Target band gap search across films that contain nitrogen

We search 9 films that contain nitrogen for one with a band gap of 1.252 eV, give or take 0.060 eV, running PBE in GPAW for one candidate at a time. Below, the table gives each candidate with its mean nearest-neighbour distance from earlier calculations.

| candidate | crystal structure | film | mean nearest-neighbour distance (Å) |
|---|---|---|---|
| NbN(10-10) | NiAs type | 10.3 Å | 2.1652 |
| Sc2InN3(110) | I4/mmm | 4.6 Å | 2.1725 |
| Ge2N2O(110) | – | 9 Å, N at the surface | 1.7968 |
| ZnSiN2(11-20) | P3m1 | 6.2 Å | 1.7668 |
| Sc2AlN3(010) | Immm | 4.5 Å | 2.0928 |
| InN(11-20) | wurtzite | 3.6 Å | 2.0692 |
| VN(11-20) | WC type | 8.2 Å | 2.0015 |
| Ti3CN2(10-10) | P-3m1 | 10.5 Å | 2.0237 |
| Al2PN(11-20) | P3m1 | 5.2 Å | 1.9782 |

Earlier results for films that contain nitrogen show that those with a larger mean nearest-neighbour distance mostly have a smaller band gap. This guides the choice of candidates. The calculation for Sc2AlN3(010), our first pick, gives 1.131 eV. That is too low, so we move to a crystal with a smaller mean nearest-neighbour distance: InN(11-20), at 2.0692 Å. It gives 1.073 eV. InN(11-20) breaks the expected trend and moves the value away from the target. We note that the mean nearest-neighbour distance is not everything and continue. Since the value is too low, we try VN(11-20), which has a smaller mean nearest-neighbour distance (2.0015 Å). Result: 0.000 eV. The result for VN(11-20) moves away from the target, against the rule of thumb. So the mean nearest-neighbour distance is not all that counts, and we continue. We need a higher value and turn to ZnSiN2(11-20), with a smaller mean nearest-neighbour distance of 1.7668 Å. It returns 1.262 eV. This crystal is the one the search looks for, so it stops here.